You wanted to know what biaxial strain in the (0001) plane brings the minimum direct gap of Mo2Se3S (P3m1) to 1.074 eV, give or take 0.020 eV. I ran LDA calculations in SIESTA to find out. The set-up only allows runs at -1, 0, +1 and +2 %, so I can't check any intermediate values.

Starting at 0 %, I obtained 1.267 eV. Too high, then, though from one point there's no telling which way to go. I therefore did a second run at −1 %, which came out at 1.380 eV.

Fitting a straight line to the last two runs points to about +1.7 %. The run at +2 %, as close to that as the settings allow, gave 1.061 eV. That falls within the tolerance, so no further runs were needed.